Calculations with r2SCAN+rVV10 in the unnamed plane-wave code, one candidate at a time, look for a lattice parameter a of 5.0767 Å within 0.0500 Å among 8 crystals of space group R3. Mean atomic mass, already known, for each candidate:

| candidate | mean atomic mass (u) |
|---|---|
| ScRu2BiO6 | 55.2 |
| AlGa2InO6 | 37.7 |
| AlGa5P6 | 46.8 |
| ScIn3O6 | 48.5 |
| Li2NbBiO6 | 41.2 |
| Cr2SiGeSe6 | 67.9 |
| Cr2SiGeS6 | 39.7 |
| Cr2SiGeTe6 | 97.0 |

For crystals of space group R3, earlier results link a higher mean atomic mass mostly to a larger lattice parameter a. The choice of candidates follows this.

Cr2SiGeS6 first. Its lattice parameter a comes out as 5.9732 Å.

Above the target, so a lower mean atomic mass is tried next. AlGa2InO6, at 37.7 u, gives 5.0528 Å.

Match found after two runs: this crystal meets 5.0767 Å within tolerance.